Target: mean nearest-neighbour distance of 2.704 Å for Al4Sb3As (Amm2), within 0.009 Å. Setting to vary: share of Al replaced by In. Calculations with PET-OMAD-S in UPET 0.3.1. We can compute at 0, 25, 50, 75 and 100 % and at no other settings.

Started at 75 %. Result: 2.687 Å. Too low. One run does not show which way to go. Second run at 100 %: 2.734 Å. Target 2.704 Å sits between 75 % and 100 %. No available setting in between. Neither result is within the tolerance. Closest: 75 %, 2.687 Å. Straight-line estimate for the target: about 84 %.